We looked for the share of Zn replaced by Ag at which ZnS (zinc blende) has a maximum gap near the Fermi level of 2.21 eV, to within 0.05 eV, using PBEsol in SIESTA. Calculations could be set up at 0, 6.25, 12.5 and 25 % and at no other settings.

At 25 %, the first calculation gave 1.82 eV. After the first run at the end of the range gave too low a value, the only settings left were on one side of it. We ran 12.5 % next. The result was 1.83 eV. Still short of the target, though moving the right way. We went on to 0 %, which gave 2.37 eV. From a linear estimate through the last two runs, the target lay at about 3.7 %. We ran the nearest available setting, 6.25 %, and got 2.11 eV. Neither 0 % nor 6.25 % gave a result within the tolerance, although 2.21 eV lay between their results and no setting exists between them. The nearer one was 6.25 %, at 2.11 eV. Interpolating linearly gave roughly 3.8 % for the target.

Below, the runs described so far are listed in the order they were carried out.

| share replaced (%) | max. gap near the Fermi level (eV) |
|---|---|
| 25 | 1.82 |
| 12.5 | 1.83 |
| 0 | 2.37 |
| 6.25 | 2.11 |